This part looks for a crystal among 9 crystals that contain gallium whose formation energy is −0.83 eV/atom, with a tolerance of 0.02 eV/atom. Candidates are calculated one after the other with PET-MAD-S 1.6+D3(BJ), using UPET 0.3.1.

The table below lists the volume per atom of each candidate, taken from earlier calculations.

| candidate | structure | volume per atom (Å³) |
|---|---|---|
| GaInSe2 | Pm | 26.7 |
| GaInS2 | Pm | 23.6 |
| YSc2Ga2N5 | Imm2 | 11.3 |
| AlGaIn2Sb4 | Pmm2 | 31.5 |
| AlGaSbAs | R3m | 25.4 |
| Al6Ga2P7N | Cm | 18.8 |
| Y2AlGa3In2N8 | Pm | 13.8 |
| GaInTe2 | Pm | 32.7 |
| Ga2SeS | P-6m2 | 22.8 |

The choice of candidates was guided by a trend seen in earlier results for crystals that contain gallium: those with a larger volume per atom mostly have a higher formation energy. Starting with Ga2SeS, the formation energy comes out as −0.76 eV/atom. The value is too high. The next choice is therefore Al6Ga2P7N, which has a smaller volume per atom of 18.8 Å³, and its result is −0.66 eV/atom. The result for Al6Ga2P7N moved away from the target, against the rule of thumb, so the volume per atom is not all that counts. The search goes on from here. Since the result is above the target, a crystal with a smaller volume per atom is chosen next. This is Y2AlGa3In2N8, whose volume per atom is 13.8 Å³, and it gives −0.83 eV/atom. The result is within the tolerance, which means this crystal is the answer, found after three runs.